## Matching a specified elastic constant C11 among crystals of space group R3m that contain selenium

This search determines which of 11 crystals of space group R3m that contain selenium reaches an elastic constant C11 of 81.81 GPa within 1.00 GPa. The elastic constant C11 is obtained with PET-MAD-S 1.6 in UPET, for one candidate per run.

The candidates and their volume per atom, as obtained in earlier calculations:

```
candidate   volume per atom (Å³)
Zn3Cd5SeS7                23.523
Cd3HgTe3Se                33.715
ZnCdSe2                   25.693
HgPbSeS                   25.155
MgHgTeSe                  31.115
Hf4Te3SeS4                27.034
NaYTeSe                   28.436
Cd2Sn2Se3S                24.386
CdSnTeSe                  27.846
Cu5SeS4                   17.775
MgPbTeSe                  27.758
```

Among crystals of space group R3m that contain selenium, a larger volume per atom has mostly gone with a lower elastic constant C11 in earlier results. The next candidate is chosen on this basis.

Candidate 1: Cd2Sn2Se3S. Calculated elastic constant C11: 90.12 GPa. Since the value exceeds the target, the search moves to a larger volume per atom. ZnCdSe2, at 25.693 Å³, gives 81.92 GPa. This crystal meets the criterion, which concludes the search.